**Searching crystals of three elements for a target band gap**

Which of 11 crystals of three elements has a band gap of 1.512 eV, to within 0.100 eV? The band gap is calculated for one candidate at a time, with PBEsol0 in VASP 6.6.1. Structural relaxation was done beforehand, with r2SCAN. The following table gives the known mean atomic mass for each candidate.

```
candidate         structure  mean atomic mass (u)
Cu3AsS4              Pmn2_1                 49.23
GeNi2O4              spinel                 36.29
InAgSe2               I-42d                 95.16
LiInTe2               I-42d                 94.24
Si3SnO8                Cmmm                 27.58
CaTiO3     cubic perovskite                 27.19
AlCuSe2                 R3m                 62.12
Pb3TeSe2               C2/c                151.19
PbTiO3     cubic perovskite                 60.61
Ge3TeSe2               C2/c                 83.91
Tl2SnCl6              Fm-3m                 82.24
```

Previous work on crystals of three elements shows that a higher mean atomic mass mostly comes with a smaller band gap, which gives us a sensible order in which to try the candidates. We start with Cu3AsS4. Its band gap is calculated to be 1.706 eV. Too high. A higher mean atomic mass should help, so PbTiO3 is next, with a mean atomic mass of 60.61 u. It gives 3.396 eV. Contrary to the rule of thumb, PbTiO3 takes us further from the target. Clearly the mean atomic mass does not decide everything, but we carry on. To bring the value down, we pick a crystal with a higher mean atomic mass: InAgSe2, at 95.16 u. This gives 1.471 eV. This crystal meets the requirement, so no further candidates need to be checked.